For Ga3In5Sb5P3 (Pm) we ask which share of Ga replaced by Al gives a lattice parameter c of 14.386 Å within 0.002 Å. The answer comes from a series of PBEsol calculations carried out in VASP. Our choice is restricted to 0, 33.3, 66.7 and 100 %, because these are the only settings at which a run can be done.

The starting run at 0 % comes out at 14.368 Å. The first run used a setting at one end of the range, and its value came out too low. That leaves only settings on one side, so the next run uses 33.3 %, which gives 14.371 Å.

We keep going the same way, to 100 %, and obtain 14.399 Å. From the last two runs, a straight line suggests 69 %. We take the nearest available setting, 66.7 %, and obtain 14.387 Å. This matches the target of 14.386 Å within the tolerance, so the search stops after four runs.